The question is which of 10 crystals of space group Amm2 has a band gap of 1.8 eV, within 0.1 eV. The band gap was calculated for one candidate at a time, with optB88-vdW in SIESTA.

For each candidate, the mean nearest-neighbour distance from earlier calculations is as follows.

```
candidate   mean nearest-neighbour distance (Å)
TaWMoP3                                   2.496
Ga4AsP3                                   2.412
Al4AsP3                                   2.411
Al4As3P                                   2.452
In4As3P                                   2.647
Ga4As3P                                   2.457
Mg2Zn2SeS3                                2.431
ZrTiPb2S6                                 2.444
Zr3TiS8                                   2.515
KNbO3                                     2.098
```

Earlier results for crystals of space group Amm2 show that those with a larger mean nearest-neighbour distance mostly have a smaller band gap, and this is used to guide the choice of candidates.

1. For the first candidate, Zr3TiS8, the band gap comes out as 0.5 eV.
2. The value is too low. Moving to a smaller mean nearest-neighbour distance, the next candidate was Al4AsP3, with 2.411 Å, and it gave 1.5 eV.
3. That is too low, so the next candidate should have a smaller mean nearest-neighbour distance: KNbO3, at 2.098 Å. It gave 1.8 eV.

That matches the target of 1.8 eV, so this crystal is the one looked for.